Objective: find the biaxial strain in the (0001) plane at which the mean nearest-neighbour distance of Sc2GaN3 (P-3m1) reaches 2.179 Å within 0.001 Å. Each run is a PBE calculation in Quantum ESPRESSO. Runs are available only at the following settings: -2.25, -1.5, -0.75 and 0 %.

The first run is made at 0 % and gives 2.206 Å. Because stretching a crystal usually moves its atoms apart, and the value obtained so far is too high, the search moves to −1.5 %. This run gives 2.189 Å.

The last two results, joined by a straight line, put the target near −2.38 %. The run is made at −2.25 %, the closest available setting, and gives 2.180 Å. The tolerance is met. No further runs are made.